We looked among 10 crystals that contain antimony for one whose band gap came to 1.23 eV, within 0.04 eV, calculating one candidate after another with HSE06@PBE in GPAW. The atomic positions and cells came from an earlier relaxation with LDA.

Each candidate's mean atomic mass was already available and is listed below.

| candidate | structure | mean atomic mass (u) |
|---|---|---|
| BSb | zinc blende | 66 |
| AlGa2InSb4 | Cm | 96 |
| Li2TaSbN4 | C2/m | 47 |
| B6Sb5As | P3m1 | 62 |
| Bi5SbTe5Se4 | Cm | 141 |
| AlSb | wurtzite | 74 |
| B2SbP | P-4m2 | 44 |
| SbPO5 | C2/c | 33 |
| AlGa3Sb4 | Pmm2 | 90 |
| GaAlSb2 | Ima2 | 85 |

Earlier results for crystals that contain antimony showed that those with a higher mean atomic mass mostly had a smaller band gap, and this guided the choice.

The search began with Bi5SbTe5Se4, which gave 0.27 eV. The value was too low, pointing to a lower mean atomic mass. The next candidate, AlGa2InSb4 with 96 u, gave 0.80 eV. According to a linear estimate, the target corresponded to a mean atomic mass of about 59 u. The best match left was B6Sb5As, at 62 u, giving 1.22 eV. This was the crystal in question, since its value lay within the tolerance of the target.